Finding the pressure at which Na2NbNO6 (R32) reaches a target density

To find the pressure that gives Na2NbNO6 (R32) a density of 3.142 g/cm³ (within 0.040 g/cm³), I ran a series of PBEsol calculations in VASP. Only the following settings can be run: 0, 2.5, 5, 7.5 and 10 GPa.

A first run at 0 GPa comes out at 2.883 g/cm³. Here it helps to recall that pressure raises the density. The value is currently too low, so the next run uses 2.5 GPa and gives 3.161 g/cm³.

That is within tolerance of the target, so the search stops here. Between the runs, an interpolation gives about 2.33 GPa as the setting for exactly 3.142 g/cm³.